For Si5Ge3 (Cmm2), the pressure is sought at which the lattice parameter b comes to 7.65 Å (within 0.01 Å). The runs use Tersoff in LAMMPS. Runs are possible only at the following settings: 0, 2, 4 and 6 GPa.

First run: 0 GPa, giving 7.80 Å. The result so far is too high. As pressure usually shortens the lattice parameters, the search moves to 4 GPa, which yields 7.70 Å. The last two runs give a linear estimate of about 6.0 GPa. At 6 GPa, the nearest available setting, the result is 7.65 Å. That is within the tolerance. The search stops here, after three runs.